# Setting volume per atom to obtain a target pressure for Bi (Pm-3m)

At which volume per atom would the pressure of Bi (Pm-3m) come to -0.1 GPa, within 0.2 GPa? This was determined by revPBE calculations in VASP 6.6.1. Calculations could be carried out only at 34.519, 35.957, 37.396 and 38.834 Å³.

Starting at 38.834 Å³, the calculated value was -2.8 GPa. At this point the result was too low. It is known that a smaller volume means a higher pressure. The search therefore moved to 37.396 Å³, which gave -1.6 GPa. A straight line through the last two runs reached the target at about 35.6 Å³. The nearest setting available was 35.957 Å³, which gave 0.0 GPa. With 0.0 GPa at 35.957 Å³, the target was met. In total, three runs were made.

All runs were recorded in the following table in the sequence in which they were made.

| volume per atom (Å³) | pressure (GPa) |
|---|---|
| 38.834 | -2.8 |
| 37.396 | -1.6 |
| 35.957 | 0.0 |